### Finding a crystal with a wanted effective hole mass among crystals that contain scandium

Here we look for a crystal with an effective hole mass of 0.67 mₑ, within 0.02 mₑ, among 10 crystals that contain scandium. One candidate at a time is calculated with PBE using VASP.

The table below collects the band gap for all candidates, known from earlier calculations.

```json
[
  {"candidate": "ScGa2In3N6 (P3m1)", "band gap (eV)": 0.4},
  {"candidate": "LuSc2BiO6 (R32)", "band gap (eV)": 1.8},
  {"candidate": "Sc5AlN6 (P31m)", "band gap (eV)": 0.8},
  {"candidate": "YScAlInN4 (Pmm2)", "band gap (eV)": 1.4},
  {"candidate": "YSc2AlN4 (C2/m)", "band gap (eV)": 0.4},
  {"candidate": "YSc2Ga2N5 (R3m)", "band gap (eV)": 0.9},
  {"candidate": "Sc4InN5 (C2/m)", "band gap (eV)": 0.7},
  {"candidate": "LuScO3 (R-3c)", "band gap (eV)": 3.4},
  {"candidate": "Y2Sc3AlN6 (C2)", "band gap (eV)": 0.5},
  {"candidate": "YScInN3 (Cmcm)", "band gap (eV)": 1.0}
]
```

What do earlier results for crystals that contain scandium tell us? Mostly, a larger band gap goes together with a larger effective hole mass, and we will let this guide the choice. First on the list is Sc4InN5, which gives an effective hole mass of 0.51 mₑ. Because the result is too low, we choose YSc2Ga2N5, whose band gap of 0.9 eV is larger. Its result is 0.66 mₑ. This is the crystal we were looking for, so the search is finished.